### The strain along [110] under uniaxial stress that gives WMoC (I-4m2) a chosen transverse strain

The target is a transverse strain of 0.70 % for WMoC (I-4m2), within 0.07 %. The setting to vary is strain along [110] under uniaxial stress. Each run uses SevenNet-l3i5 in SevenNet 0.13.0. The settings at which a calculation may be performed are restricted to -1.6, -0.8, +0.8 and +1.6 %.

Start at -0.8 %. The result is 0.36 %. So far the result was too low. It is known that a crystal that is stretched in one direction usually shrinks across it. That pointed to -1.6 % as the next setting. The run gave 0.71 %.

The target is 0.70 %, and this is within the tolerance. We stop here. Exactly 0.70 % lies at about -1.577 %. This follows from interpolating between the runs.